Question: which of 10 crystals of two elements has a band gap of 2.197 eV, within 0.100 eV? The band gap is calculated one candidate at a time with RPBE in VASP. The calculations used structures previously relaxed with PBEsol.

Each candidate's mean atomic mass is known in advance, as follows:

\begin{tabular}{lrr}
\hline
candidate & structure & mean atomic mass (u) \\
\hline
Li2Sn5 & P4/mbm & 87 \\
NiAu3 & Cu3Au type & 162 \\
GeO2 & P6\_222 & 35 \\
NbN & P-62m & 53 \\
GaBi & zinc blende & 139 \\
SnO2 & P6\_222 & 50 \\
PtP2 & Pa-3 & 86 \\
SiO2 & P6\_222 & 20 \\
Si7Sn5 & Cm & 66 \\
TaCu & R-3m & 122 \\
\hline
\end{tabular}

Among crystals of two elements, a higher mean atomic mass has mostly gone with a smaller band gap in earlier results. The search uses this to pick candidates.

The first candidate is NbN. Its band gap comes out as 0.000 eV. Below target. Next is SiO2, with a lower mean atomic mass of 20 u: 5.744 eV. From the last two results on a straight line, the target lies at about 40 u in mean atomic mass. The run on GeO2 (35 u) gives 3.133 eV. A linear estimate puts the target at a mean atomic mass of about 40 u. SnO2 comes nearest with 50 u and yields 2.146 eV. This crystal matches the target within the tolerance, which ends the search after four runs.